The lattice parameter a of Si4GeC5 (Cm) should come to 10.2700 Å, within 0.0090 Å. Calculations in GPAW 26.7.0 with PBE show at which pressure this happens. Runs are possible only at 0, 4, 8 and 12 GPa.

A run at 0 GPa opens the search with 10.3937 Å. With the value too high, the search turns to 4 GPa, because pressure usually shortens the lattice parameters. The run gives 10.3294 Å. By a straight line through the two latest runs, the target falls at about 7.7 GPa. The closest setting, 8 GPa, yields 10.2698 Å. That is within the tolerance. The search ends after three runs.